Among 15 crystals that contain aluminium, a crystal is sought whose effective hole mass equals 2.17 mₑ to within 0.07 mₑ. Candidates are calculated one after the other with PBEsol in SIESTA. The crystal structures used here had previously been relaxed with r2SCAN.

Earlier calculations provide the band gap for each candidate, as given in the following table.

| candidate | structure | band gap (eV) |
|---|---|---|
| Sc3Al2InN6 | P1 | 1.3 |
| Sc3Al2InN6 | Cm | 1.1 |
| BaAl2SnO6 | R32 | 0.3 |
| NbAlSiGeO8 | I-4m2 | 3.2 |
| Ga3AlN4 | Pm | 2.5 |
| BaZrAl2O6 | P4/mmm | 1.6 |
| Al2Ga6AsP7 | P3m1 | 1.2 |
| AlIn3N4 | Pm | 0.4 |
| AlGaIn4N6 | Cm | 0.7 |
| GaAl3N4 | Cm | 3.6 |
| Li4AlGa3O8 | P1 | 3.7 |
| La2AlBiO6 | C2/m | 2.4 |
| ScAlO3 | cubic perovskite | 1.5 |
| Al5As3P2 | Imm2 | 1.2 |
| TaNbAl2O8 | Cm | 3.6 |

The choice is guided by earlier results for crystals that contain aluminium, in which those with a larger band gap mostly also have a larger effective hole mass.

For TaNbAl2O8, the first candidate, the calculated effective hole mass is 2.63 mₑ. This is too high, so a crystal with a smaller band gap is taken next: Ga3AlN4, whose band gap is 2.5 eV. It gives 0.60 mₑ. A straight line through the last two results puts the target at a band gap of about 3.4 eV. Of the remaining candidates, NbAlSiGeO8 comes nearest (3.2 eV), and it gives 2.14 mₑ. This crystal is the one looked for, and no further candidates need to be examined.